The aim here is to find the strain along [010] under uniaxial stress that gives Al4BiSbP2 (Pmm2) a transverse strain of -0.3 % within 0.1 %. All calculations were done with PBE+D3(BJ) in SIESTA. Only -2.4, -1.2, +1.2 and +2.4 % can be used as settings.

A first run at -2.4 % results in 0.6 %. At this point the result was too high. It is known that a crystal that is stretched in one direction usually shrinks across it, so the next run used -1.2 % and gave 0.3 %. A linear estimate from the last two points gives about +1.2 %, so I chose the nearest available setting, +1.2 %. This yields -0.3 %. That is close enough to the target of -0.3 %, and no further runs were needed.